Which of 10 crystals of three elements has a minimum direct gap of 5.00 eV, within 0.10 eV? The minimum direct gap was calculated with HSE06 in VASP, one candidate at a time. The crystal structures were relaxed beforehand with r2SCAN, a different method from the one used for the values here.

The mean atomic mass of every candidate is already known and is listed below.

| candidate | mean atomic mass (u) |
|---|---|
| LiBrO3 (R3m) | 27 |
| ScGaO3 (R-3c) | 33 |
| CaZn3O4 (R-3m) | 38 |
| AlInAs2 (P-4m2) | 73 |
| SrAl2As2 (P6_3/mmc) | 58 |
| NaLi2P (Heusler) | 17 |
| Hf2GeO6 (Immm) | 58 |
| Si7SnC8 (F-43m) | 26 |
| MgCd3O4 (Amm2) | 53 |
| Hf3PbO8 (Immm) | 73 |

Within crystals of three elements, the mean atomic mass and the minimum direct gap have mostly moved in opposite directions in earlier results: a higher mean atomic mass, a smaller minimum direct gap. That helps decide where to look.

The first candidate is LiBrO3, whose minimum direct gap comes out at 5.51 eV. That is too high, so a crystal with a higher mean atomic mass comes next: ScGaO3, with a mean atomic mass of 33 u. It gives 4.97 eV. So this is the crystal we were after, and no further candidates need checking.